This record asks which of 12 crystals of space group P4/mmm that contain molybdenum has a transverse speed of sound of 3.417 km/s, to within 0.100 km/s. The transverse speed of sound is calculated for one candidate at a time with PET-OMat-S in UPET. The table below gives the known mean atomic mass for every candidate.

```
candidate,mean atomic mass (u)
NbCo6Mo,68
MoTe2O9,41
ReMoO6,47
K2ZrMoO6,36
Nb5WMo4,103
NbMo3,95
K2OsMoO6,46
Ti2AlMo,55
AlIrMo2,103
TiAl4Ag2Mo,58
Re3MoO12,53
Al5RhMo2,54
```

Among crystals of space group P4/mmm that contain molybdenum, a higher mean atomic mass has mostly gone with a lower transverse speed of sound in earlier results. The search used this as a guide.

1. A first calculation for NbMo3 returns 3.068 km/s.
2. With the result too low, the next choice is TiAl4Ag2Mo, which has a lower mean atomic mass (58 u). The calculation gives 2.405 km/s.
3. TiAl4Ag2Mo did not follow the expected tendency and moved away from the target, so mean atomic mass is only a partial guide. Further candidates follow. With the result too low, the next choice is K2ZrMoO6, which has a lower mean atomic mass (36 u). The calculation gives 4.580 km/s.
4. Draw a straight line through the last two results. It reaches the target near a mean atomic mass of 48 u. The closest remaining candidate is ReMoO6 (47 u), and it gives 4.911 km/s.
5. Contrary to the rule of thumb, ReMoO6 ended up further from the target. Evidently mean atomic mass is not all that counts. The search goes on. To bring the value down, a candidate with a higher mean atomic mass is needed. Al5RhMo2, whose mean atomic mass is 54 u, gives 3.348 km/s.

This crystal meets the target within the tolerance, and the search finished after five runs.